At which biaxial strain in the (001) plane does the band gap of ZrHfTiGeO8 (I-4) come to 3.04 eV, within 0.01 eV? Calculations with PBE in CP2K answer this. The data set covers 0, +1, +2 and +3 % and no intermediate settings.

First, at 0 %: 3.14 eV. With the first run at an extreme setting and a result above the target, there is no room to go further out. The search continues with +1 % and obtains 3.07 eV. That step moved in the right direction without reaching the target. A run at +2 %, further on, gives 3.00 eV. No setting meets the tolerance. The target of 3.04 eV lies between the results for +1 % and +2 %, which are neighbouring settings, but neither is close enough. The closer one is +1 %, with 3.07 eV. A straight line between the two results reaches the target at about +1.4 %.